# Finding the pressure that gives Fe7Co4Ni3 (P4/mmm) a chosen mean nearest-neighbour distance

This section searches for the pressure that gives Fe7Co4Ni3 (P4/mmm) a mean nearest-neighbour distance of 2.3966 Å, within 0.0030 Å, using PBEsol in the unnamed code. In this workflow the setting can take the values 0, 4, 8 and 16 GPa and nothing in between.

At 0 GPa, the first calculation gives 2.4246 Å.
The next run uses 4 GPa. It was chosen because the value so far is too high and because pressure usually brings the atoms closer together. The result is 2.4103 Å.
Drawing a straight line through the last two results, we expect the target near 7.8 GPa. We run the closest available setting, 8 GPa, and get 2.3970 Å.
With that, the target is reached within the tolerance and the workflow stops.